Calculations with PBE in Quantum ESPRESSO are used to find, among 13 crystals of space group P-62m, a crystal with a density of 5.4 g/cm³, within 0.3 g/cm³. The candidates are treated one at a time. The following table lists the known mean atomic mass of each candidate.

```
candidate,mean atomic mass (u)
FePtSb,124
Hf3P2S3,87
FePtAs,109
Mg6Te3SeS2,56
NbReSi,102
FePtP,94
MnAuP,94
Cu2PdRh3,90
Ti3Co3Si2Ge,50
Li6Si2B,12
V4P2C,40
FeCuP,50
CuPd2Rh3,98
```

In selecting candidates, use is made of the observation, based on earlier results for crystals of space group P-62m, that a higher mean atomic mass is mostly associated with a higher density.

The search begins with Ti3Co3Si2Ge, for which the calculation gives 6.3 g/cm³.

Since the result exceeds the target, the next candidate is chosen with a lower mean atomic mass. This is V4P2C, with a mean atomic mass of 40 u, and its calculation yields 5.6 g/cm³.

As this value is within the tolerance of the target, the search is concluded, and this crystal is the one sought.